Among 12 crystals that contain iridium, we are looking for a Fermi velocity of 4.3 ×10⁵ m/s, within 0.1 ×10⁵ m/s, calculating one candidate after another with PBE in Quantum ESPRESSO.

We already have the volume per atom for all candidates from earlier work, as follows.

| candidate | structure | volume per atom (Å³) |
|---|---|---|
| VFeIrGe | F-43m | 13.327 |
| HfIr3 | Cu3Au type | 15.575 |
| TaCoCuIr | Pmmm | 13.557 |
| IrRu | CsCl type | 14.718 |
| TiAlCoIr | Pmmm | 13.569 |
| Co2NiIr | Pmm2 | 12.001 |
| CuIr | Cmmm | 13.693 |
| Cu2AgIr | P3m1 | 14.159 |
| Co2IrMo | P4/mmm | 12.684 |
| NbIr3 | Cu3Au type | 15.064 |
| NiIrSi2 | Pmm2 | 12.792 |
| TaCoRhIr | Pmmm | 14.030 |

In earlier results for crystals that contain iridium, those with a larger volume per atom have tended to show a higher Fermi velocity, and we use that to choose the next candidate. The first candidate is NbIr3, and it gives 6.0 ×10⁵ m/s. The result is above the target, so the next pick has a smaller volume per atom. That is TaCoCuIr, with 13.557 Å³, and it gives 4.3 ×10⁵ m/s. This crystal meets the target of 4.3 ×10⁵ m/s, which completes the search.